Sought: a crystal among 9 crystals of space group R-3m with a minimum optical phonon frequency of 125 cm⁻¹, to within 4 cm⁻¹. Calculations use PET-OMat-S+D3(BJ) in UPET, one candidate after another. The mean atomic mass of each candidate is already known:

| candidate | mean atomic mass (u) |
|---|---|
| Sc4C3 | 30.84 |
| HfGe5N8 | 46.69 |
| AlInCu2O4 | 41.61 |
| PbBi6Se10 | 132.40 |
| Sb2TeSe2 | 105.81 |
| AgBiO2 | 87.21 |
| MnBi2Te2Se2 | 126.58 |
| GaCuO2 | 41.32 |
| MgSnN2 | 42.76 |

Among crystals of space group R-3m, a higher mean atomic mass mostly goes with a lower minimum optical phonon frequency, according to earlier results. The choice of candidate follows this. First up is PbBi6Se10, with a result of 15 cm⁻¹. The result is too low. Next is HfGe5N8, whose mean atomic mass is lower at 46.69 u, and it gives 86 cm⁻¹. Since the value is too low, GaCuO2 follows, with its lower mean atomic mass of 41.32 u. The result is 124 cm⁻¹. This crystal is the one that was looked for, so the search ends here.